We determine the biaxial strain in its plane for which the electron affinity of WMoSe4 (single layer) comes to 4.172 eV, within 0.020 eV, by a sequence of calculations with r2SCAN in VASP. At settings other than 0, +1, +2 and +3 %, no runs could be done.

The search begins at +3 %, where the result is 4.331 eV. The first run was made at one end of the available range of settings, and its value was too high. Only settings on one side therefore remain, and the next run, at +1 %, gives 4.038 eV.

Drawing a straight line through the two most recent results gives an estimate of about +1.9 %. At the nearest available setting, +2 %, the value is 4.186 eV. With this value the tolerance is met, and the search is complete.